This search aims to find which of 13 selenium-doped crystals reaches a substitution energy of 4.007 eV, to within 0.200 eV. The calculations use PBE in Quantum ESPRESSO 7.5, one crystal after another. Previous calculations supply the starting point here, namely the change in volume per atom of each candidate:

| candidate | crystal structure | defect | change in volume (%) |
|---|---|---|---|
| AsH4F | P6_3mc | Se-doped, cell of 36 atoms | 8.158 |
| ZrNbN2 | P-3m1 | Se-doped, cell of 32 atoms | 4.374 |
| PdS | P4_2/m | Se-doped, cell of 32 atoms | 0.917 |
| ScAlN2 | R-3m | Se-doped, cell of 28 atoms | 6.372 |
| RbI | rock salt | Se-doped, cell of 32 atoms | −0.805 |
| Ga4P3N | P-43m | Se-doped, cell of 32 atoms | 4.676 |
| Sc5AlN6 | C2/m | Se-doped, cell of 24 atoms | 6.078 |
| Sc4InN5 | C2/m | Se-doped, cell of 30 atoms | 4.940 |
| RbCl | R-3m | Se-doped, +1% biaxial strain in the (111) plane, cell of 32 atoms | 0.946 |
| Zr2Ge2PCl | P4mm | Se-doped, cell of 24 atoms | 1.234 |
| WC | WC type | Se-doped, −3% biaxial strain in the (0001) plane, cell of 36 atoms | 1.729 |
| Al4P3N | P-43m | Se-doped, cell of 32 atoms | 0.892 |
| Si5GeN8 | Pm | Se-doped, cell of 28 atoms | 6.440 |

Earlier results for selenium-doped crystals offer a useful guide: among them, a larger change in volume per atom mostly goes with a higher substitution energy. That pattern shapes the choice of which candidate to try.

To start with, Se-doped Zr2Ge2PCl is calculated and gives −0.571 eV. Being too low, the result points towards a larger change in volume per atom, so Se-doped ScAlN2 is tried next. Its change in volume per atom is 6.372 %, and it yields 3.932 eV. That falls inside the tolerance, so this is the crystal the search set out to find.